# The density of CdHgTeS (R3m) as a function of pressure

For CdHgTeS (R3m), the pressure is sought at which the density equals 6.57 g/cm³ to within 0.01 g/cm³. The calculations employ r2SCAN and were run in the unnamed plane-wave code. Runs are possible at 0, 0.5, 1 and 1.5 GPa and at no other settings.

The initial run was made at 0.5 GPa and produced 6.51 g/cm³. It is established that pressure raises the density. Given that the value so far is too low, the next setting to examine is 1 GPa, and its result is 6.58 g/cm³. This value agrees with the target of 6.57 g/cm³ within the tolerance, and the search ends here. If the runs are interpolated, 6.57 g/cm³ exactly is expected at approximately 0.929 GPa.